**Screening crystals that contain gallium by band gap**

Which of 14 crystals that contain gallium has a band gap of 0.86 eV, within 0.20 eV? The band gap is calculated with GLLB-SC in GPAW 26.7.0, one candidate at a time. Before these calculations, each structure was relaxed with PBE.

The mean atomic mass of each candidate is already known:

| candidate | structure | mean atomic mass (u) |
|---|---|---|
| AlGa3P4 | P-43m | 45 |
| AlGa2P3 | I-4m2 | 43 |
| CaGa2P2 | P6_3/mmc | 48 |
| GaAl3N4 | P3m1 | 26 |
| Al2Ga2AsP3 | Pmm2 | 45 |
| AlGaBN3 | P3m1 | 25 |
| GaIn3AsP3 | Pm | 73 |
| Al2GaInAsP3 | Pmm2 | 51 |
| ZnGa2Se4 | I-4 | 74 |
| TaGaO4 | Cmc2_1 | 52 |
| GaAlSb2 | P-4m2 | 85 |
| GaBAs2 | R3m | 58 |
| ZnGa2S4 | Aem2 | 48 |
| ScAlGaN3 | P3m1 | 31 |

Earlier results for crystals that contain gallium suggest that a higher mean atomic mass usually comes with a smaller band gap. The search uses this.

First: TaGaO4. Result: 4.43 eV. The last result is too high. A higher mean atomic mass points to GaAlSb2 (85 u), which gives 0.73 eV. The result lies within the tolerance, so this is the crystal being sought.